This search goes through 8 films that contain titanium to find one whose net spin moment per atom is 0.8 μB, within 0.1 μB. Candidates are run one at a time with r2SCAN in the unnamed code. The geometries used here come from an earlier relaxation with PBEsol.

The table below lists the density of states near the Fermi level of every candidate, as known from earlier calculations.

```
candidate        crystal structure                    film  DOS within 0.2 eV of the Fermi level (states/eV per atom)
TiAu(110)                     Pmma                   3.6 Å                                                      0.788
Ti2Ta4C3(10-10)                  –  8 Å, Ti at the surface                                                      0.482
Ti2Co3Rh3(111)                   –  8 Å, Rh at the surface                                                      0.782
Zr2Ti2VN5(010)                Imm2                   4.4 Å                                                      0.509
ZrTi3CrN5(110)                I4mm                   6.4 Å                                                      0.327
Ti3SO5(110)                      –  10 Å, S at the surface                                                      0.120
Ti3O5(001)                    Cmcm                  14.9 Å                                                      0.339
Ti3Cr2N5(100)                 C2/m                  17.0 Å                                                      0.297
```

For films that contain titanium, earlier results suggest that the net spin moment per atom is mostly larger when the density of states near the Fermi level is higher. The choice of candidates follows this trend.

The first candidate is Ti3Cr2N5(100), and its net spin moment per atom comes out as 0.3 μB.

That is too low, so the next candidate has a higher density of states near the Fermi level: Ti2Co3Rh3(111), with 0.782 states/eV per atom. It gives 0.5 μB.

The target lies above this result, so the search continues with TiAu(110), which has a higher density of states near the Fermi level of 0.788 states/eV per atom. It yields 0.8 μB.

That settles it after three runs: this crystal is the one we were looking for.